### Searching films with (11-20) faces for a target maximum atomic spin moment

The task is to find, among 12 films with (11-20) faces, a crystal whose maximum atomic spin moment is 3.5 μB within 0.1 μB. Calculations with PBE in GPAW 26.7.0 treat one candidate after another. Earlier calculations give the mean nearest-neighbour distance of each candidate:

```
candidate	crystal structure	film	mean nearest-neighbour distance (Å)
MnBi(11-20)	NiAs type	6.5 Å	2.8245
NaCr2AgSe4(11-20)	–	8 Å, Ag at the surface	2.5243
CrSi(11-20)	P6_3/mmc	4.2 Å	2.3385
CrCuAsBr(11-20)	R3m	7.4 Å	2.4028
TiInAs2(11-20)	P3m1	6.3 Å	2.5515
V3Cr2B10(11-20)	–	8 Å, Cr at the surface	1.8968
LiCrSeS(11-20)	R3m	3.6 Å	2.3492
CrTe(11-20)	NiAs type	8.2 Å	2.7604
TaFeN2(11-20)	P-6m2	5.9 Å	1.9662
CoAg(11-20)	WC type	6.8 Å	2.4955
FePd(11-20)	R-3m	6.8 Å	2.5829
CrCuS2(11-20)	R3m	3.5 Å	2.2507
```

Among films with (11-20) faces, a larger mean nearest-neighbour distance has mostly gone with a larger maximum atomic spin moment in earlier results, and the search uses this. We begin with CrCuAsBr(11-20). Its maximum atomic spin moment comes out as 3.0 μB. To raise the result, we choose TiInAs2(11-20), whose mean nearest-neighbour distance of 2.5515 Å is larger. The calculation gives 0.4 μB. Contrary to the expectation from its mean nearest-neighbour distance, TiInAs2(11-20) is further from the target. We continue with this in mind. Since the value falls short of the target, MnBi(11-20) follows, with a larger mean nearest-neighbour distance of 2.8245 Å. It yields 3.7 μB. A straight line through the last two results puts the target at a mean nearest-neighbour distance of about 2.8080 Å. Of the remaining candidates, CrTe(11-20) comes nearest, with 2.7604 Å, and it gives 3.5 μB. The search stops here, since this crystal meets the requirement. It took four runs.